Question: which of these 12 crystals that contain strontium reaches a Young's modulus of 217.54 GPa, within 7.00 GPa? I answer it by calculating candidates one by one with MACE-MPA-0 in MACE 0.3.16.

For each candidate I already know the formation energy from earlier calculations:

```
candidate	structure	formation energy (eV/atom)
Ba2SrSn3O9	P-3m1	-2.33
BaSr2Ca3Hg4	Pm	-0.44
SrTiO3	R3m	-3.30
SrMgTe2	P4/mmm	-1.19
Sr2ZrRuO6	P4/mmm	-2.62
Sr2ZrSnO6	Fm-3m	-2.87
BaSrPt10	P6/mmm	-0.51
Sr2SbPO6	Fm-3m	-2.22
SrPbO2	P-3m1	-1.92
BaSrBi5Sb	P4/mmm	-0.47
SrAl2PbO6	P4/mmm	-2.37
Ba3SrBiSb	Imm2	-0.82
```

In earlier results for crystals that contain strontium, the Young's modulus is mostly lower when the formation energy is higher. This tells me which candidate to try. My first choice is SrAl2PbO6, which gives 154.36 GPa. Since that falls short, I pick Sr2ZrSnO6, with the lower formation energy of −2.87 eV/atom. Its result is 215.43 GPa. That matches the target of 217.54 GPa within the tolerance, so I stop here.